Identification of a crystal with a given ionisation energy among films with (110) faces that contain nitrogen

One of 15 films with (110) faces that contain nitrogen is to be identified whose ionisation energy comes to 3.2 eV, within 0.1 eV. The candidates are calculated in turn with PBEsol in Quantum ESPRESSO 7.5. The mean nearest-neighbour distance of each candidate is known from earlier calculations and is listed in the following table.

| candidate | crystal structure | film | mean nearest-neighbour distance (Å) |
|---|---|---|---|
| Sc3AlInN5(110) | I4mm | 8.9 Å | 2.112 |
| ZrNF(110) | half-Heusler | 5.5 Å | 2.167 |
| GaIn2N3(110) | – | 11 Å, Ga at the surface | 2.034 |
| ScIn2N3(110) | – | 11 Å, Sc at the surface | 2.085 |
| InN(110) | zinc blende | 7.1 Å | 2.098 |
| Sc2Al5N7(110) | – | 11 Å, Sc at the surface | 1.904 |
| ScAlGaN3(110) | I4mm | 4.3 Å | 2.031 |
| TaNO(110) | P2_1/c | 3.5 Å | 1.920 |
| ScAlN2(110) | P4/mmm | 6.4 Å | 2.063 |
| Y2Sc2InN5(110) | I4mm | 4.7 Å | 2.189 |
| GaN(110) | zinc blende | 8.0 Å | 1.902 |
| BN(110) | zinc blende | 5.1 Å | 1.482 |
| Al2Ga5N7(110) | – | 11 Å, Al at the surface | 1.891 |
| ScInN2(110) | P4/mmm | 4.5 Å | 2.179 |
| Sc4GaN5(110) | C2/m | 11.9 Å | 2.074 |

For films with (110) faces that contain nitrogen, previous calculations indicate that the ionisation energy is mostly lower where the mean nearest-neighbour distance is larger. The candidates are selected on this basis.

1. The first calculation, for Sc3AlInN5(110), yields an ionisation energy of 3.9 eV.
2. This is too high, so a crystal with a larger mean nearest-neighbour distance is taken next: Y2Sc2InN5(110), with a mean nearest-neighbour distance of 2.189 Å. It gives 3.2 eV.

Since this crystal matches the target of 3.2 eV, the search concludes with it.